At which strain along [0001] under uniaxial stress does the minimum direct gap of Al5C3N (P6_3/mmc) come to 2.311 eV, within 0.004 eV? This is answered with calculations using MS2 in GPAW 26.7.0. All structures used here had first been relaxed with PBEsol. The choice is limited to -2, -1, 0, +1 and +2 %, because runs were possible only at these settings.

The first run, at 0 %, gives 2.383 eV. The value is too high. Since a single run does not show the direction, a second run follows at +2 %, giving 2.397 eV. The value moved further from the target, so -1 %, on the opposite side, is tried next and gives 2.355 eV. The direction was right, but the step was too small. A run further on, at -2 %, gives 2.310 eV. The difference from the target is within the tolerance, and the search was complete after four runs.